Which of the crystals of space group I4/m that contain oxygen has the wanted band gap

Among 10 crystals of space group I4/m that contain oxygen, we look for one that reaches a band gap of 2.14 eV, within 0.20 eV, calculating each candidate with PBEsol in Quantum ESPRESSO. Earlier calculations provide the following values of the formation energy for the candidates.

| candidate | formation energy (eV/atom) |
|---|---|
| Sr2HfSnO6 | -2.919 |
| VO2 | -2.406 |
| Sr2LiRuO6 | -1.999 |
| Mg2ZrTiO6 | -2.813 |
| Ca2LiRuO6 | -1.966 |
| Sr2RuPbO6 | -1.800 |
| Sr2ZrHfO6 | -3.438 |
| Ca2TiTaO6 | -3.132 |
| Sr2ZrTiO6 | -3.325 |
| Ca2ZrTiO6 | -3.278 |

To choose among the candidates, the search uses what earlier results show for crystals of space group I4/m that contain oxygen, namely that a higher formation energy mostly comes with a smaller band gap.

The first candidate, Ca2TiTaO6, gives 0.00 eV.

A lower formation energy should raise the value, so we try Sr2ZrHfO6 (-3.438 eV/atom) and find 3.92 eV.

The last two points, on a straight line, place the target near a formation energy of -3.299 eV/atom. We choose Ca2ZrTiO6, whose formation energy of -3.278 eV/atom comes closest, and obtain 2.93 eV.

The results collected so far and the rule behind the search point to a formation energy between -3.278 eV/atom and -3.132 eV/atom. The untried candidates do not reach into this window, so the search closes without a find. Of the crystals computed, Ca2ZrTiO6 comes closest, with 2.93 eV.